At which biaxial strain in the (001) plane does the volume per atom of La2MgO4 (I4/mmm) come to 13.624 Å³, within 0.020 Å³? The question was answered with PET-OMat-S+D3(BJ) calculations carried out in UPET 0.3.1. Runs are available at -0.8, 0, +0.8 and +1.6 % and at no other settings, which means the setting in question can only be one of these.

The first run, at 0 %, gives 13.477 Å³. It is known that stretching a crystal usually gives it more volume. With the current value too low, this pointed the search toward +1.6 %, and the run there gave 13.753 Å³.

From a straight line through the last two runs, the target should be reached at about +0.85 %. The next run is therefore made at +0.8 %, the nearest setting available, and gives 13.614 Å³. The result is within the tolerance of the target, which concludes the search.

The table below lists every run described above, in the order in which it was carried out.

| strain (%) | volume per atom (Å³) |
|---|---|
| 0 | 13.477 |
| 1.6 | 13.753 |
| 0.8 | 13.614 |